### Which of the crystals of four elements has the wanted formation energy

Calculations with SevenNet-l3i5 in SevenNet 0.13.0 are used to search 10 crystals of four elements. The target is a formation energy of −1.5707 eV/atom, with a tolerance of 0.0900 eV/atom. One candidate is calculated at a time.

Each candidate's mean nearest-neighbour distance is available from earlier calculations. These values appear in the table that follows.

| candidate | mean nearest-neighbour distance (Å) |
|---|---|
| ZrHf2TaN4 (I-4m2) | 2.2394 |
| TiSn3Se4S4 (C2/m) | 2.5736 |
| MgScGaO4 (R3m) | 1.9909 |
| BaSrTa2O6 (P4/mmm) | 2.2111 |
| TaAlPb2O6 (Amm2) | 2.1106 |
| TaAlGe2O6 (P4/mmm) | 2.0316 |
| HfSiN2O (Cc) | 1.7346 |
| SrAl2Ge2O8 (P-3) | 1.8141 |
| CoNiPt2Si8 (R3m) | 2.3501 |
| TaNbAg2O6 (R3) | 2.0418 |

Earlier results suggest a rule that holds for crystals of four elements. Where the mean nearest-neighbour distance is larger, the formation energy is mostly higher as well. We follow this rule in choosing candidates. We begin with TiSn3Se4S4. The result is −0.5520 eV/atom. The result lies above the target. We therefore turn to a crystal with a smaller mean nearest-neighbour distance: ZrHf2TaN4, at 2.2394 Å. Its value is −1.5666 eV/atom. The result matches the target of −1.5707 eV/atom. This crystal is the one sought.